The question is which pressure brings the density of HfTiMo2Si4 (Pmm2) to 7.21 g/cm³ within 0.01 g/cm³. It is answered by runs with PET-OMat-S in UPET. Results can be obtained at 0, 1.5, 3, 4.5 and 6 GPa only.

The first run, at 0 GPa, gives 7.06 g/cm³. So far the value is too low. It is known that pressure raises the density. This points to 1.5 GPa as the next setting. The result is 7.14 g/cm³.

The linear estimate from the last two runs is about 2.8 GPa. The next run uses the nearest available setting, 3 GPa, and gives 7.21 g/cm³. This lies within the tolerance. The search ends after three runs.

The table lists each run described above, in order.

| pressure (GPa) | density (g/cm³) |
|---|---|
| 0 | 7.06 |
| 1.5 | 7.14 |
| 3 | 7.21 |